Among 13 crystals that contain phosphorus, we look for a band gap of 1.53 eV, to within 0.06 eV, running LAK in VASP for one candidate after another. All crystal structures had been relaxed with r2SCAN before these calculations. The table below lists the mean atomic mass of each candidate, which is already known.

```
candidate     structure  mean atomic mass (u)
In5SbAs3P           R3m                  95.2
Nb3AsP2              C2                  69.3
AlGaIn2P4           R3m                  56.3
AlGa2BP4             Cm                  37.6
Re3P              I-42m                 147.4
In8As5P3             P2                  86.6
HfPtP2Cl2          P2/m                  84.4
In6PN5             P3m1                  65.8
GeP2H5CI3          Amm2                  44.4
AlGaIn4Sb2P4         Cm                  77.0
GaInP2           P4/mmm                  61.6
Ga2In2AsP3          R3m                  67.1
GaBP2               R3m                  35.6
```

The choice is guided by earlier results for crystals that contain phosphorus: where the mean atomic mass is higher, the band gap is mostly smaller. The first candidate is In6PN5, and its band gap comes out as 0.00 eV. That is too low, so a crystal with a lower mean atomic mass is next: AlGa2BP4, whose mean atomic mass is 37.6 u. It gives 1.50 eV. The search ends here, after two runs: this crystal meets the target, 1.53 eV.